## Finding the biaxial strain in the (0001) plane that gives MoS2 (P6_3/mmc) a target minimum direct gap

We want the minimum direct gap of MoS2 (P6_3/mmc) to come to 1.4 eV, give or take 0.1 eV, and we look for the biaxial strain in the (0001) plane that does this. Each run is an r2SCAN calculation in Quantum ESPRESSO. The structures used here had already been relaxed with another method, PBE+D3(BJ). Keep in mind that runs are possible only at 0, +1.2, +2.4 and +3.6 %.

The first run, at 0 %, gives 1.8 eV.

With the first run at one end of the range giving too high a value, the search can only continue toward the other end. The next step is +1.2 %, which yields 1.7 eV.

That step helped but did not reach the target, so we continue to +2.4 % and get 1.6 eV.

The direction was right, the step too short. At +3.6 %, further on, the result is 1.4 eV.

This matches the target of 1.4 eV within the tolerance, so the search stops after four runs.